The aim is to find the share of Te replaced by Se at which the lattice parameter a of CdTe (wurtzite) equals 4.601 Å, within a tolerance of 0.010 Å. The calculations use PBE in Quantum ESPRESSO 7.5. The set of settings at which calculations were possible is limited to 0, 25, 62.5, 87.5 and 100 %.

At 100 %, the initial run yields 4.383 Å. A value that is too low at an extreme setting leaves only one direction open. Accordingly, 62.5 % was examined next, and it gave 4.493 Å. On a linear estimate from the last two points, the target should be reached at roughly 26 %. At 25 %, the nearest setting available, the calculation gives 4.602 Å. With this result inside the tolerance, the search is complete after three runs.